For LaLuS3 (Pnma), we search for the share of La replaced by Sc that gives a mean nearest-neighbour distance of 2.6417 Å within 0.0060 Å. The runs use PET-OMAD-S in UPET. Calculations are available only at 0, 25, 50, 75 and 100 %.

A first run at 75 % yields 2.5847 Å. This falls short of the target. A single run gives no direction. At 100 %, the result is 2.5540 Å. The last two runs suggest, by a straight line, about 29 %. The closest setting we can use is 25 %. It yields 2.6433 Å. This is within the tolerance of the target, so the search stops.